Setting the density of BiSb3Te6 (Cm) by varying the biaxial strain in the (001) plane

The question is which biaxial strain in the (001) plane gives BiSb3Te6 (Cm) a density of 7.128 g/cm³, with a tolerance of 0.010 g/cm³. PBE+D3(BJ) calculations in VASP settle it. The available settings are -2, -1, 0, +1 and +2 %. No other setting can be run.

Starting at +1 %, the result is 7.061 g/cm³. It is known that stretching a crystal usually lowers its density. Because the current value is too low, the next run used -1 % and obtained 7.155 g/cm³. Drawing a straight line through the last two results puts the target near -0.4 %. The run at 0 %, the nearest setting, gives 7.107 g/cm³. Between the adjacent settings -1 % and 0 % the result crosses 7.128 g/cm³, but neither lands within the tolerance, so no available setting fits. The nearest result is 7.107 g/cm³, from 0 %. A straight line through both results meets the target at roughly -0.4 %.